Calculations with CHGNet 0.3.0 in the chgnet package are used to search 13 point defects in crystals that contain oxygen for one whose change in volume per atom comes to 2.66 %, allowing a deviation of 0.20 %, with one candidate calculated at a time.

For each of the candidates, the distance to the site's neighbours is known from previous calculations, as summarised in the table that follows.

```
candidate    crystal structure                                            defect  mean distance to neighbours (Å)
Sc2Si2O7                  C2/m                                          16.7% Mg                           2.1523
MgZn7O8                   Amm2                                           4.17% N                           1.9838
GeO2                    rutile                                          12.5% Ag                           2.0603
TiSiO4                      C2  4.17% N, +0.5% biaxial strain in the (110) plane                           1.7378
TaNb3Al4O16               Immm                        Sc-doped, cell of 24 atoms                           2.1020
BaCu3O4                   Cmmm                        Au-doped, cell of 32 atoms                           2.0402
Zr3HfO8                   Pmm2                        Ti-doped, cell of 24 atoms                           1.8886
Mg5ZnO6                   P2/m                                           8.33% N                           2.1249
Bi2SeO2                 I4/mmm                                          5.56% Pb                           2.4940
Al2O3                     Pnnm                                           16.7% P                           2.3167
CuRhO2                    R-3m                        Pb-doped, cell of 28 atoms                           2.4331
TiO2                      Pnma                        Cl-doped, cell of 24 atoms                           2.4255
Ga2O3                     C2/m                                           5.56% N                           1.9331
```

The choice of candidates is guided by earlier results for point defects in crystals that contain oxygen, in which the change in volume per atom is mostly larger where the distance to the site's neighbours is larger.

Starting with MgZn7O8 with 4.17% N, the calculation gives a change in volume per atom of 0.17 %. This falls short of the target, and the search therefore turns to a crystal with a larger distance to the site's neighbours, namely Sc2Si2O7 with 16.7% Mg (2.1523 Å). Its result is -0.38 %. This result for Sc2Si2O7 with 16.7% Mg departs from the expected trend and moves away from the target, a sign that other factors besides the distance to the site's neighbours play a part. The search is therefore continued. With the value too low, the next choice is Cl-doped TiO2, which has a larger distance to the site's neighbours of 2.4255 Å and gives 2.53 %. This is accordingly the crystal that the search set out to find.